This brief records a search among 10 crystals that contain germanium for a band gap of 3.841 eV (tolerance 0.200 eV). Each candidate is calculated in turn with GPAW at the PBE level. All calculations start from geometries previously relaxed with r2SCAN.

Known values of mean atomic mass for the candidates are listed in the following table.

```
candidate	mean atomic mass (u)
SiGeN2O (P2_1)	28.9
Si3Ge4Sn (Pmm2)	61.7
Mg2SiGeO6 (R3)	24.5
SiGeAs2O (P2_1)	53.3
Ti3MoSi2Ge2 (Pmm2)	55.1
W4Si7Ge (Imm2)	83.7
SiGeP2O (P2_1)	35.7
TaWSi3Ge (Cm)	86.9
GeSnTe2 (Cm)	111.6
SiGe (wurtzite)	50.4
```

Earlier results for crystals that contain germanium show that those with a higher mean atomic mass mostly have a smaller band gap. This relation guides the choice of the next candidate. Ti3MoSi2Ge2 is calculated first. Its band gap is 0.000 eV. Since the value falls short of the target, the next candidate has a lower mean atomic mass. This is Mg2SiGeO6 (24.5 u), which yields 4.890 eV. A straight line through the last two results puts the target at a mean atomic mass of about 31.1 u. Of the remaining candidates, SiGeN2O comes closest (28.9 u), and it gives 3.935 eV. Since the value is sufficiently close to the target of 3.841 eV, this is the crystal that was being looked for. The search required three runs.